This section searches 11 crystals that contain germanium for a minimum direct gap of 0.6 eV, with a tolerance of 0.1 eV. The calculations use vdW-DF-cx in VASP and proceed candidate by candidate.

Earlier calculations give the mean nearest-neighbour distance of every candidate. These values are collected in the following table.

```
candidate          structure  mean nearest-neighbour distance (Å)
MgGeO3                  Cmcm                                 1.95
TaInGe2O6             P4/mmm                                 2.12
SiGe5N8                 R-3m                                 1.93
TiGeSeO2                Pmm2                                 2.10
GeSb2Te4                 R3m                                 2.98
TiGeO3      cubic perovskite                                 2.08
HfSi2GeO8               Imm2                                 1.81
Si7Ge                   Amm2                                 2.36
HfGeO3      cubic perovskite                                 2.20
Si5Ge6Sn                  Cm                                 2.43
Si2GeSn3N8                Cm                                 1.92
```

Among crystals that contain germanium, a larger mean nearest-neighbour distance has in earlier results mostly gone together with a smaller minimum direct gap. The search draws on this tendency. For SiGe5N8, the first candidate, the calculation yields 2.1 eV. The result exceeds the target. We therefore turn to Si5Ge6Sn, whose mean nearest-neighbour distance of 2.43 Å is larger. Its value is 0.2 eV. By a linear estimate from the last two results, the target corresponds to a mean nearest-neighbour distance near 2.32 Å. The closest remaining candidate is Si7Ge (2.36 Å), which yields 0.6 eV. This meets the target of 0.6 eV within the tolerance. The crystal sought has been found after three runs.